## TiC (rock salt): finding the share of Ti replaced by V that gives the wanted volume per atom

Here we look for a share of Ti replaced by V that brings the volume per atom of TiC (rock salt) to 9.226 Å³. The tolerance is 0.050 Å³. The runs use GFN1-xTB in tblite 0.8.0. The calculations can be done at 0, 33.3, 66.7 and 100 %. No other settings are available.

First run: at 66.7 %, we get 8.873 Å³.

Too low. We do not yet know which way the setting should move. A second run at 100 % gives 8.760 Å³.

The value moved away from the target. We turn around and try 33.3 %. It gives 9.212 Å³.

At 33.3 %, the value is 9.212 Å³. That meets the target of 9.226 Å³. It took three runs.

Here are all the runs from above, in the order in which they were done.

\begin{tabular}{lr}
\hline
share replaced (\%) & volume per atom (Å³) \\
\hline
66.7 & 8.873 \\
100 & 8.760 \\
33.3 & 9.212 \\
\hline
\end{tabular}